### A crystal with a target minimum optical phonon frequency among crystals of space group I-42d

Which of 15 crystals of space group I-42d has a minimum optical phonon frequency of 70.79 cm⁻¹, within 10.00 cm⁻¹? I calculated the minimum optical phonon frequency for one candidate at a time, using PBEsol in Quantum ESPRESSO. Below is the bulk modulus of each candidate, taken from earlier calculations.

| candidate | bulk modulus (GPa) |
|---|---|
| ZnGeN2 | 182.57 |
| NaBO2 | 153.26 |
| SnO2 | 13.08 |
| LiPN2 | 138.03 |
| AgBO2 | 209.67 |
| B2SeC | 199.82 |
| MgTiN2 | 146.79 |
| GaAlN2 | 195.46 |
| NaPN2 | 133.97 |
| MgGeN2 | 155.34 |
| B2PN | 242.72 |
| Al2GeSe | 60.40 |
| MgCdTe2 | 38.77 |
| GaCuS2 | 89.27 |
| SiSe2 | 22.77 |

For crystals of space group I-42d, earlier results show a higher minimum optical phonon frequency mostly in those with a higher bulk modulus. The search follows this.

First candidate: GaCuS2, giving 82.91 cm⁻¹. Above the target. Al2GeSe has a lower bulk modulus, 60.40 GPa, and gives 79.27 cm⁻¹. This is the crystal I was looking for, so the search ends here.